## Screening crystals that contain beryllium for a target density

One candidate at a time, PBE calculations in VASP give the density of 14 crystals that contain beryllium, until one reaches 9.8 g/cm³ within 0.2 g/cm³.

The mean atomic mass of each candidate is already known and is listed below.

| candidate | mean atomic mass (u) |
|---|---|
| BeSn2 (P-3m1) | 82.1 |
| Be2S (P4bm) | 16.7 |
| Be2Se (P1) | 32.3 |
| BeH2 (C2/c) | 3.7 |
| BeSn2S3 (P1) | 57.1 |
| ZnBe3Se (P6_3mc) | 34.3 |
| Be2SeO4 (I-4) | 23.0 |
| BeC2 (R-3m) | 11.0 |
| ZnBe2Te3 (P6_3mc) | 77.7 |
| Be3Se2O (P-4m2) | 33.5 |
| Be2SbP3 (P4/mmm) | 38.8 |
| Mg2BeS3 (P-3m1) | 25.6 |
| BeTlMo (P6_3/mmc) | 103.1 |
| BeTe (P4_2/mbc) | 68.3 |

Earlier results for crystals that contain beryllium show that those with a higher mean atomic mass mostly have a higher density. The search uses this to choose the next candidate. Calculation of ZnBe3Se comes first and gives 2.6 g/cm³. Too low. The next candidate, BeTlMo, has a higher mean atomic mass of 103.1 u and gives 9.8 g/cm³. The result is close enough to the target, and the search stops at this crystal.